This search covers 13 crystals that contain oxygen. The target is a band gap of 4.04 eV, within 0.20 eV, and each candidate gets its own PBE run in Quantum ESPRESSO.

Here is the formation energy of each candidate, taken from earlier calculations.

```
candidate          formation energy (eV/atom)
Ba4CdO5 (I4/mmm)                       −2.158
VBiO3 (P4mm)                           −1.652
TiWO4 (I-4m2)                          −2.359
Ag2H2SO (Pm)                           −0.250
TiSi2O6 (C222)                         −2.861
HfGeO4 (P2_1/c)                        −2.487
LaCrO3 (R-3c)                          −2.796
Ba2SrPbO (P4/mmm)                      −1.388
Y3ScO6 (R3)                            −3.527
CdCoO3 (C2/c)                          −0.905
ZrTi2Pb3O9 (Cmm2)                      −2.377
Zr2SiGeO8 (I-4m2)                      −2.823
La4Zr3O12 (R-3)                        −3.448
```

Earlier results for crystals that contain oxygen show that a higher formation energy mostly goes with a smaller band gap. This guides the choice. We start with VBiO3, which gives 0.00 eV. Too low. Next is Y3ScO6, whose formation energy is lower, at −3.527 eV/atom. The result is 4.61 eV. Fitting a straight line to the last two results points to about −3.295 eV/atom in formation energy. Among those left, La4Zr3O12 is nearest with −3.448 eV/atom. Its result is 4.02 eV. This crystal is the one we were looking for.